To find the strain along [1-100] under uniaxial stress at which CaMg2Bi2 (P-3m1) has a transverse strain of -0.122 % (within 0.020 %), I ran a series of r2SCAN calculations in VASP. Calculations can only be run at the following settings: -1, -0.5, +0.5 and +1 %.

At +1 %, the calculation gives -0.244 %. Because a crystal that is stretched in one direction usually shrinks across it, and the current value is too low, the appropriate next step is -0.5 %. The run there gives 0.122 %. A straight line through the last two runs reaches the target at about +0.50 %. The nearest available setting is +0.5 %, which gave -0.125 %. With the result inside the tolerance, the search stops at this point.